Goal: find the pressure at which the bulk modulus of CoSi2 (fluorite) reaches 187.24 GPa, within 0.80 GPa. Calculations with PET-OMAD-S in UPET are used to answer this. Of all possible settings, only 0, 1.5, 3 and 4.5 GPa can be used in a run.

A first run is made at 0 GPa and gives 194.73 GPa. With the starting run at the edge of the range and its value too high, all remaining candidates lie on one side. Result for 1.5 GPa: 193.95 GPa. Not far enough yet. Continuing to 3 GPa yields 187.40 GPa. Close enough to 187.24 GPa. Done after three runs.